# A crystal with a chosen electron affinity from among films with (11-20) faces that contain tin

Using VASP with PBEsol, we calculate the electron affinity of 15 films with (11-20) faces that contain tin, one at a time, until one reaches 3.078 eV within 0.050 eV.

Earlier calculations provide the following band gaps for the candidates.

| candidate | crystal structure | film | band gap (eV) |
|---|---|---|---|
| Si2Sn(11-20) | P3m1 | 4.1 Å, H-capped | 1.96 |
| SiGe3Sn2(11-20) | P3m1 | 4.2 Å, H-capped | 1.72 |
| Sc2Ni2SnTe(11-20) | R3m | 4.3 Å | 0.24 |
| Sn5Te4Se(11-20) | R-3m | 4.4 Å | 0.84 |
| CdSnAs2(11-20) | R-3m | 4.0 Å | 1.12 |
| CdSnP2(11-20) | P3m1 | 8.3 Å | 0.64 |
| SiGe2Sn3(11-20) | P3m1 | 4.3 Å, H-capped | 1.61 |
| SnPbTeSe(11-20) | R3m | 4.4 Å | 1.06 |
| SnPbSeS(11-20) | P3m1 | 6.2 Å | 0.71 |
| Ge3Sn(11-20) | P3m1 | 8.3 Å, H-capped | 1.10 |
| ZnSnBi2(11-20) | R3m | 4.6 Å | 0.31 |
| MgSnAs2(11-20) | R3m | 4.3 Å | 1.24 |
| SiGe2Sn(11-20) | R3m | 8.2 Å, H-capped | 0.99 |
| ZnSnTeC(11-20) | R3m | 7.6 Å | 0.46 |
| SnPbTeS(11-20) | R3m | 6.5 Å | 0.36 |

Among films with (11-20) faces that contain tin, a larger band gap has mostly gone with a smaller electron affinity in earlier results. We use this to pick candidates. The first candidate is ZnSnBi2(11-20), with an electron affinity of 4.124 eV. To bring the value down, the search moves to a larger band gap and takes SiGe2Sn3(11-20) (1.61 eV), which gives 3.368 eV. The result is above the target. Next is Si2Sn(11-20), with a larger band gap of 1.96 eV, giving 3.050 eV. This crystal fits the search, and no further candidates need to be checked.